The aim here is to find at which biaxial strain in the (0001) plane the volume per atom of TaNb2Co8Mo (R3m) comes to 11.81 Å³, within 0.03 Å³. I answer this with PBEsol calculations in VASP 6.6.1. Calculations can be carried out only at the following settings: -2, -1, 0, +1 and +2 %.

My first run used 0 % and gave a value of 12.06 Å³. Given that stretching a crystal usually gives it more volume, and that the value so far was too high, the appropriate next setting was −1 %. At this setting I found 11.90 Å³. From a linear estimate through the last two points, the target should lie at roughly −1.6 %. I chose −2 % as the nearest available setting, which gave 11.75 Å³. Neither −2 % nor −1 % brought the result within the tolerance, although these adjacent settings bracket the target of 11.81 Å³. The best of the two is −2 %, at 11.75 Å³. By linear interpolation, the target would be met at approximately −1.6 %.